Finding the biaxial strain in the (010) plane that gives TiNi4W (C2/m) a set in-plane stress

Task: find the biaxial strain in the (010) plane at which the in-plane stress of TiNi4W (C2/m) reaches 2.92 GPa within 0.50 GPa, using PBE calculations in VASP. Runs are possible only at -2, -1, +1 and +2 %.

The run at −2 % comes out at −4.94 GPa.

So far the value is too low, and more stretching needs more tensile stress. This points to +1 %, giving 2.89 GPa.

This is within the tolerance of the target, so the search ends.